The question addressed was at which strain along [001] under uniaxial stress the volume per atom of Fe3Ni3C2 (C2) attains 9.796 Å³, within 0.007 Å³. It was answered by PET-OMat-S calculations performed with UPET 0.3.1. Runs are available at -4.5, -3, -1.5 and 0 % only.

The first run, at 0 %, gave 9.885 Å³. A value that is too high has been obtained up to this point. Since stretching a crystal usually gives it more volume, the setting -3 % is selected next, and the result is 9.811 Å³. Although the change was in the right direction, it was insufficient. A run at -4.5 %, further on, yielded 9.778 Å³. No setting reaches the target within the tolerance. The target of 9.796 Å³ lies between the results for the neighbouring settings -4.5 % and -3 %, but neither result is close enough. The closest is obtained with -3 %, at 9.811 Å³. A straight line between the two results reaches the target at about -3.7 %.